The question here is which of 10 crystals of space group Cm that contain arsenic has a minimum direct gap of 0.770 eV, within 0.040 eV. The minimum direct gap is calculated with r2SCAN in VASP, for one candidate at a time. The mean atomic mass is already known for every candidate and is listed in the table below.

```
candidate     mean atomic mass (u)
Ge2As2Te3S2                     82
B3SbAsP                         43
Al5GaAs2P4                      40
Al6Sb3As2P                      59
GaBAs2                          58
AlGa3As3P                       61
In5AsP4                         77
AlGa2SbAs2                      73
Al3Ga3Sb4As2                    77
GaIn4As5                        90
```

Earlier results for crystals of space group Cm that contain arsenic show that those with a higher mean atomic mass mostly have a smaller minimum direct gap. This guides the choice among the candidates.

We begin with Al6Sb3As2P, for which the calculation gives 1.059 eV. Being too high, this points towards a higher mean atomic mass. The candidate AlGa2SbAs2, with a mean atomic mass of 73 u, gives 0.995 eV. To bring the result down, a crystal with a higher mean atomic mass is chosen, namely Ge2As2Te3S2 at 82 u, and it yields 0.371 eV. Since the result falls short of the target, we turn to a lower mean atomic mass and take In5AsP4, with 77 u, which gives 0.809 eV. This meets the target 0.770 eV within the tolerance, and the search among the crystals concludes after four runs.